For HfMoCN (P3m1), I want to know at which thickness of a film with (11-20) faces the mean nearest-neighbour distance equals 2.096 Å to within 0.002 Å. I run SevenNet 0.13.0 with SevenNet-l3i5 at a series of settings to find out. My runs are restricted to 4.5, 5.9, 7.4 and 8.9 Å.

At 8.9 Å I get 2.103 Å. Since the first value, taken at one end of the available settings, was too high, the remaining candidates all lie on a single side. Next comes 5.9 Å, and it gives 2.058 Å. The runs at 5.9 Å and 8.9 Å lie on either side of the target. At 7.4 Å, between the two, I get 2.097 Å. Since this is within the tolerance, no further runs were needed.